## Search over biaxial strain in the (010) plane for a chosen mean nearest-neighbour distance of LaLuO3 (Pnma)

The aim was to find the biaxial strain in the (010) plane at which the mean nearest-neighbour distance of LaLuO3 (Pnma) reached 2.2381 Å, within 0.0009 Å. This was determined by calculations with MACE-MPA-0 in MACE. The available settings were limited to -0.8, 0, +0.8 and +1.6 %, and no runs were made at other values.

The first run, at -0.8 %, gave 2.2302 Å.
0 % was tried next and gave 2.2375 Å. It had been chosen because the value was too low and because stretching a crystal usually moves its atoms apart.
This was within the tolerance, and the search ended.